Task: find the biaxial strain in the (11-20) plane at which the in-plane stress of Mg2Zn3CdO6 (P3m1) reaches 6.384 GPa, within 0.700 GPa. Calculations with PBEsol in the unnamed plane-wave code. Runs are available only at -2.4, -1.2, +1.2 and +2.4 %.

First run at -2.4 % gives -7.604 GPa. Because more stretching needs more tensile stress, a value that is too low calls for a step toward +1.2 %. Run at +1.2 %: 3.511 GPa. From a linear fit to the last two runs, target near +2.1 %. Closest setting +2.4 % gives 6.799 GPa. This is within the tolerance around the target of 6.384 GPa, so the search ends here after three runs.